Out of 13 crystals that contain niobium we seek one whose formation energy is −1.543 eV/atom to within 0.050 eV/atom, computing the formation energy for one candidate at a time with r2SCAN in GPAW 26.7.0.

The mean atomic mass of each candidate is already known and is listed below.

```
candidate	structure	mean atomic mass (u)
ScNbCS	R3m	45.5
NbN	wurtzite	53.5
NbNi3	Pmmn	67.2
Nb8C5	R-3m	61.8
ZrNbF6	Fm-3m	37.3
Ta2NbN3	P3	82.8
ZrTiNb4Si12	P2	47.1
HfNb5CN5	P3m1	60.4
NbPt	CsCl type	144.0
ZrTaNb2N4	P-6m2	64.3
NbAg	Pmma	100.4
TiNbMo2Si4	Pmm2	55.6
NbWC2	Pmm2	75.2
```

Earlier results for crystals that contain niobium show that those with a higher mean atomic mass mostly have a higher formation energy. This guides the choice of the next candidate.

Starting with TiNbMo2Si4, the calculated formation energy is −0.302 eV/atom. The value is too high. We move to a lower mean atomic mass and take ScNbCS (45.5 u), which gives −1.266 eV/atom. The value is too high, so the search turns to a lower mean atomic mass: ZrNbF6, at 37.3 u, gives −3.202 eV/atom. The search ends here without a match. From the results so far and the rule that guided the search, the wanted crystal should have a mean atomic mass between 37.3 u and 45.5 u, but none of the untried candidates falls in that range. The closest result was that of ScNbCS, with −1.266 eV/atom.